We look for the thickness of a film with (11-20) faces that gives Zn2BeTeSe2 (P3m1) an ionisation energy of 5.84 eV, to within 0.01 eV. Each run is a PBEsol calculation in GPAW. The structures were relaxed beforehand with HSE06, a different method. The choice of settings is fixed. Calculations can be done at 4, 6, 8 and 9.9 Å, and at no other values.

The first run, at 8 Å, gives 5.66 eV. Too low, then. With one run, the direction is not yet clear. We try 6 Å next and get 5.70 eV.

That step went the right way, but not far enough. So 4 Å, further on, comes next. It gives 5.84 eV. It meets the tolerance. In total the search took three runs.